Finding the strain along [010] under uniaxial stress that gives GaIn5Bi5Sb (Pmm2) a target mean nearest-neighbour distance

At which strain along [010] under uniaxial stress does the mean nearest-neighbour distance of GaIn5Bi5Sb (Pmm2) reach 3.0785 Å, within 0.0004 Å? Calculations with PBE+D3(BJ) in VASP answer this. Calculations are available only at the following settings: -1, 0, +1 and +2 %.

A first calculation at 0 % yields 3.0858 Å.

So far the result is too high. It is known that stretching a crystal usually moves its atoms apart. The search therefore continues with -1 % and obtains 3.0786 Å.

The result is close enough to the target of 3.0785 Å, and the search stops here.